Locating the pressure that yields the required Fermi velocity in MnCdFePb (P4mm)

At which pressure does the Fermi velocity of MnCdFePb (P4mm) come to 2.704 ×10⁵ m/s, within 0.006 ×10⁵ m/s? Calculations with PBEsol, run in VASP 6.6.1, are used to find out. The settings open to calculation are limited to 0, 1.5, 3, 4.5 and 6 GPa.

Starting at 6 GPa, the result is 2.762 ×10⁵ m/s. A value above the target from the first run, taken at an end of the range, leaves only one direction open. Next in that direction is 3 GPa, with a result of 2.705 ×10⁵ m/s. The result is within the tolerance, and no further runs are needed.